Goal of this workflow: a maximum atomic spin moment of 2.936 μB (within 0.050 μB) for Fe2P (P4/nmm), reached by adjusting the share of Fe replaced by Mn. Each run is a vdW-DF calculation in SIESTA. The geometries going into these calculations come from a prior relaxation with PBE. The set of settings that can be run is fixed to 0, 6.25, 12.5 and 25 %.

At 0 %, the first calculation comes out at 1.853 μB. With the first run at the end of the range already too low, every remaining candidate lies on one side. The workflow picks 12.5 % and obtains 2.604 μB. Still short of the target after a step in the right direction. At 25 %, further along, the value is 2.909 μB. The result falls within the tolerance, which completes the search.